For Mg (hcp), we search for the pressure that brings the lattice parameter a to 3.094 Å within 0.008 Å. Each run is a MACE-MPA-0 calculation in MACE. Only the settings 0, 2, 4 and 8 GPa can be computed, and the search is restricted to these values.

Our starting point is 0 GPa, which gives 3.186 Å. The result so far is too high, and pressure usually shortens the lattice parameters. On that basis the search continues with 4 GPa, which returns 3.097 Å. This is within the tolerance, so the search ends here.